Value of the strain along [010] under uniaxial stress for a chosen volume per atom in HfTiO4 (P2_1/m)

At which strain along [010] under uniaxial stress does the volume per atom of HfTiO4 (P2_1/m) reach 10.791 Å³, within 0.010 Å³? SevenNet-l3i5+D3(BJ) calculations in SevenNet 0.13.0 answer this. Calculations are available only at the following settings: 0, +1.2, +2.4 and +3.6 %.

The search begins at 0 %, with a result of 10.725 Å³.

The result is too low, and because stretching a crystal usually gives it more volume, the next setting is +1.2 %. It yields 10.792 Å³.

The result meets the target of 10.791 Å³ within the tolerance, so no further run is needed. The search took two runs.

By interpolation, the setting for exactly 10.791 Å³ is about +1.18 %.